## Which of the crystals that contain lanthanum has the density we want

Here's the question. We have 9 crystals that contain lanthanum. Which one has a density of 8.2 g/cm³, within 0.1 g/cm³? We calculate the density with PBE+U in VASP, one candidate at a time.

First, the mean atomic mass. We already have it for all of them:

| candidate | mean atomic mass (u) |
|---|---|
| La2CuO4 (I4/mmm) | 57.91 |
| LaBi2ClO4 (P4/mmm) | 82.04 |
| NaLaHf2O6 (P4/mmm) | 61.49 |
| NaLaO2 (R-3m) | 48.47 |
| La2AlFeO6 (Fm-3m) | 45.66 |
| NaLaTi2O6 (P4/mmm) | 35.36 |
| LaS (rock salt) | 85.48 |
| NaLaZr2O6 (P4/mmm) | 44.03 |
| LaPd2As2 (P4/mmm) | 100.32 |

Earlier results on crystals that contain lanthanum tell us something. Mean atomic masses and densities mostly rise together there. A higher mean atomic mass points to a higher density. That guides the search.

Start with NaLaTi2O6. It comes out at 4.8 g/cm³.

Too low. So next we want a higher mean atomic mass. That's LaPd2As2, at 100.32 u. It gives 8.3 g/cm³.

8.3 g/cm³ for LaPd2As2. That's close enough to 8.2 g/cm³, and we stop after two runs.